The task is to find, among 12 crystals that contain silicon, a crystal whose elastic constant C11 is 184.7 GPa to within 6.0 GPa. I run PET-OMat-S calculations in UPET 0.3.1 for one candidate after another.

The following table lists the formation energy for every candidate, as known from earlier calculations.

```
candidate   structure  formation energy (eV/atom)
Ti2SiC           R-3m                     -0.7439
Pt6Si2Pb          P-6                     -0.3961
Ni6SiGe2          P-6                     -0.3760
IrSi            P2_13                     -0.5875
CoNiPtSi3         R3m                     -0.3602
Si9Pb             I-4                      0.1158
Si7Ge2Sn          R3m                      0.0763
Na2Al2SiAs       P4mm                     -0.2126
Ti2VSiC4         P3m1                     -0.0800
Si5Ge            P3m1                      0.0102
Si5Ge5C2         P3m1                      0.3866
CoIrSi4          R-3m                     -0.4519
```

Earlier results for crystals that contain silicon show that those with a higher formation energy mostly have a lower elastic constant C11. I use this to guide my choice.

1. I begin the search with CoIrSi4 and obtain an elastic constant C11 of 223.8 GPa.
2. Too high, so the next candidate should have a higher formation energy. I pick CoNiPtSi3, with -0.3602 eV/atom, which gives 185.6 GPa.

That matches the target of 184.7 GPa, and I stop after two runs.